Using UPET 0.3.1 and PET-OMAD-S+D3(BJ), we sought the share of Te replaced by S at which the lattice parameter a of Sc2Te2Se (single layer) comes to 3.942 Å, with a tolerance of 0.010 Å. No setting other than 0, 33.3, 66.7, 83.3 and 100 % can be run.

The run at 83.3 % comes first and gives 3.689 Å. Since the value is too low and one run leaves the direction open, we test 33.3 % and get 3.857 Å. A linear estimate from the last two runs puts the target at about 8 %, so we run the closest setting, 0 %, and get 3.936 Å. That is within tolerance, so no further run is needed. The search took three runs.

All runs, in the order made:

```
share replaced (%)  a (Å)
83.3                3.689
33.3                3.857
0                   3.936
```